# The density of Ag (hcp) as a function of biaxial strain in the (0001) plane, and where it meets the target

We want to find the biaxial strain in the (0001) plane at which Ag (hcp) has a density of 10.2 g/cm³, within 0.1 g/cm³. The runs are done with PBE+D3(BJ), using Quantum ESPRESSO. We should keep in mind that runs can only be made at the following settings: -1.5, 0, +1.5 and +3 %.

We begin at 0 % and obtain 10.6 g/cm³. The value so far is too high. Since stretching a crystal usually lowers its density, the next setting should lie on the side this indicates, and so we take +1.5 %, which gives 10.4 g/cm³.

A linear estimate from the last two runs puts the target at roughly +3.0 %. The nearest setting is +3 %, which gives 10.2 g/cm³. This is within the tolerance, and the search is complete after three runs.